### Finding the pressure at which Al3Ga3Cu2 (P-4m2) reaches a target lattice parameter c

At what pressure does Al3Ga3Cu2 (P-4m2) reach a lattice parameter c of 7.690 Å, within 0.020 Å? Calculations with PBEsol in GPAW can answer that, as follows. Runs can be set up at 0, 5, 10 and 20 GPa, but not at any setting other than these.

Starting at 0 GPa, the calculation gives 7.938 Å.

The value so far is too high. Since pressure usually shortens the lattice parameters, the next setting to try is 5 GPa, which gives 7.792 Å.

The linear estimate from the last two runs is about 8.5 GPa. The nearest setting I can use is 10 GPa, and it gives 7.679 Å.

That is within tolerance of the target, so the search stops here.